Our aim is to tune the strain along [010] under uniaxial stress until the minimum direct gap of Al2Ga3InN6 (Pm) equals 1.507 eV within 0.005 eV, with every step computed using PBEsol in SIESTA. It should be kept in mind that the geometries come from a prior relaxation with r2SCAN. In answering it, we can draw only on calculations at -1, 0, +1 and +2 %, the settings at which runs are possible.

Starting at +1 %, we obtain 1.575 eV.

The value so far lies above the target. Since one run cannot show the direction to go, we try 0 % next and obtain 1.543 eV.

Drawing a straight line through the two latest results, we expect the target near -1.1 %. We therefore run at -1 %, the closest setting available, and obtain 1.507 eV.

Since this is within the tolerance, no further runs are needed, and the search ends after three runs.

The table below lists all of the runs described above, in the order in which they were made.

```
strain (%)  minimum direct gap (eV)
1                             1.575
0                             1.543
-1                            1.507
```